For SiO2 (P3_221), a minimum direct gap of 6.18 eV is targeted, with a tolerance of 0.02 eV. The pressure is varied, and each setting is calculated with PBEsol in the unnamed code. Runs could be carried out at 0, 4, 8 and 12 GPa and at no other setting.

At 12 GPa, the result is 6.43 eV. The first run was made at an extreme setting. Its result was too high. This left only the settings on one side as candidates. The next choice was 4 GPa, which gave 6.19 eV. This result lies within the tolerance, so the search ends here.